## A worked search through crystals of space group R3m that contain oxygen for a given effective electron mass

Among 10 crystals of space group R3m that contain oxygen, the one with an effective electron mass of 0.29 mₑ is to be found, to within 0.04 mₑ. The candidates are calculated one at a time in SIESTA with PBE. Before these calculations, the crystal structures had been relaxed with PBEsol.

From earlier calculations, the minimum direct gap is already available for every candidate. These values are shown below.

```
candidate,minimum direct gap (eV)
CsLiTaNbO6,2.739
Zn2Al2CdO6,0.688
ScInCd3O6,0.643
MgAl3GaCdO8,3.201
Zn2In2CdO6,0.335
AlAgPt3O8,1.096
ScZnAlO4,3.442
Sc2Zn2CdO6,1.528
SrZrO2,0.721
Zn2Ga2CdO6,0.320
```

In earlier results for crystals of space group R3m that contain oxygen, crystals with a larger minimum direct gap mostly showed a larger effective electron mass. Candidates are therefore picked with this trend in mind. To begin with, the effective electron mass of Zn2In2CdO6 is calculated. It is 0.12 mₑ. The value is too low. The next candidate is therefore SrZrO2, whose minimum direct gap of 0.721 eV is larger, and 1.08 mₑ is found for it. The result lies above the target. For this reason ScInCd3O6 is taken next, as its minimum direct gap is smaller (0.643 eV). A value of 0.17 mₑ is obtained. A larger minimum direct gap should bring the value up, so Zn2Al2CdO6 is chosen, with 0.688 eV. Its result is 0.30 mₑ. Since the result is close enough to the target, 0.29 mₑ, this crystal is taken as the answer.